## Selecting from crystals that contain strontium by volume per atom

The search covers 10 crystals that contain strontium. Sought: a volume per atom of 46.2 Å³ within 1.0 Å³, calculated with PBEsol in VASP 6.6.1, one candidate per run. Each candidate's mean atomic mass is already available:

```
candidate         structure  mean atomic mass (u)
SrO               rock salt                 51.81
SrO                 WC type                 51.81
Sr2PbSe3              P-3m1                103.23
Sr3Ca            Cu3Au type                 75.73
SrLi2SnS4             I-42m                 43.56
NaSrCl3              Pna2_1                 43.39
Sr2TiSnO6            P4/mmm                 43.78
SrCa                WC type                 63.85
SrTiO3               I4/mcm                 36.70
SrTlF3     cubic perovskite                 69.80
```

Among crystals that contain strontium, those with a higher mean atomic mass have mostly had a larger volume per atom in earlier results. The choice follows this trend.

For Sr3Ca, calculated first, the result is 48.9 Å³.

The result is too high. The next candidate is SrCa, with a lower mean atomic mass of 63.85 u. It gives 46.6 Å³.

This crystal is the one sought. Search complete.